**Selecting from crystals that contain gallium by formation energy**

We are given 12 crystals that contain gallium. We look for one whose formation energy equals −0.9448 eV/atom to within 0.0300 eV/atom. Each candidate is calculated separately with AM05 in SIESTA 5.4.2.

Before starting, we collect the mean nearest-neighbour distance of each candidate. These results come from earlier calculations and appear in the table below.

| candidate | mean nearest-neighbour distance (Å) |
|---|---|
| AlGaAg2S4 (I-4) | 2.3417 |
| AlGa2N3 (R3) | 1.9205 |
| GaIn3AsP3 (Pmm2) | 2.5168 |
| CaAl2Ga2 (P-3m1) | 2.6867 |
| Ga5Sb4As (I-4m2) | 2.6200 |
| Y2Ga3N5 (R-3m) | 2.2284 |
| Ga3InAsN3 (P3m1) | 2.0526 |
| AlGa2SbAs2 (P1) | 2.4984 |
| GaIn5Sb3As3 (Cm) | 2.6569 |
| GaInSbAs (R3m) | 2.6421 |
| AlGaIn2Te4 (I222) | 2.8858 |
| NaGaTe2 (I-42d) | 2.7621 |

We can use a trend found in earlier results for crystals that contain gallium. In these crystals, the formation energy is mostly higher where the mean nearest-neighbour distance is larger. That guides our choice.

1. Step 1: calculate Y2Ga3N5. The result is −0.8276 eV/atom.
2. This is too high. So we choose a crystal with a smaller mean nearest-neighbour distance: Ga3InAsN3, with 2.0526 Å. It gives −0.2135 eV/atom.
3. The result for Ga3InAsN3 moved away from the target. This goes against the rule of thumb. Clearly the mean nearest-neighbour distance is not all that counts. We continue the search. We are above the target. We therefore move to a smaller mean nearest-neighbour distance. The candidate AlGa2N3 has 1.9205 Å and gives −0.9639 eV/atom.

That is close enough to −0.9448 eV/atom. This crystal is our answer.